The 15 candidates are films that contain molybdenum, and the aim is a density of states near the Fermi level of 0.77 states/eV per atom within 0.03 states/eV per atom. Calculations use PBEsol in the unnamed plane-wave code, one candidate per run.

Known mean nearest-neighbour distance of the candidates, from previous calculations:

| candidate | crystal structure | film | mean nearest-neighbour distance (Å) |
|---|---|---|---|
| Mo10S2O13(10-11) | – | 10 Å, S at the surface | 2.034 |
| Ta2Mo2CN(100) | I-4m2 | 8.7 Å | 2.088 |
| HfMoAs2(010) | Imm2 | 5.3 Å | 2.540 |
| TaMo2(100) | Fmmm | 9.5 Å | 2.635 |
| WMoSi3Ge(010) | Amm2 | 6.8 Å | 2.542 |
| Ti4MoN5(100) | C2/m | 8.6 Å | 1.983 |
| W5Mo2(100) | Fmmm | 7.9 Å | 2.568 |
| TaMo3N4(10-10) | P-3m1 | 7.4 Å | 2.112 |
| RuMo(11-20) | WC type | 4.1 Å | 2.516 |
| NbW2Mo3(100) | C2/m | 4.7 Å | 2.600 |
| W4Mo(0001) | R-3m | 4.5 Å | 2.478 |
| Nb2Mo3(100) | C2/m | 19.4 Å | 2.660 |
| NbMoN2(11-20) | P-6m2 | 7.2 Å | 2.095 |
| TiAlMoC(11-20) | P-3m1 | 7.6 Å | 2.202 |
| Mn2CrMoAs4(010) | – | 12 Å, Mo at the surface | 2.367 |

Previous results for films that contain molybdenum indicate that a larger mean nearest-neighbour distance mostly comes with a higher density of states near the Fermi level. Candidates were chosen with this in mind.

For TiAlMoC(11-20), taken first, the density of states near the Fermi level is 0.68 states/eV per atom. Below target, so the next candidate has a larger mean nearest-neighbour distance: Mn2CrMoAs4(010) at 2.367 Å, giving 0.78 states/eV per atom. This crystal is the one sought, and the search ends.